**Choice of the pressure for a wanted lattice parameter c in Ba3ZrTi2O9 (Pmm2)**

The task is set for Ba3ZrTi2O9 (Pmm2). At which pressure does its lattice parameter c come to 4.0903 Å, within 0.0060 Å? Calculations with PBEsol in VASP are used to answer this. Only the settings 0, 2.5, 5 and 10 GPa are available for runs.

The search is started at 10 GPa. The result is 4.0129 Å. The present value is too low. The side to search is set by a known relation: pressure usually shortens the lattice parameters. Accordingly 5 GPa is used. It yields 4.0631 Å. The target is placed at about 2.3 GPa by a straight line through the last two runs. The run at 2.5 GPa, the nearest setting, gives 4.0931 Å. This is within the tolerance, and the search ends.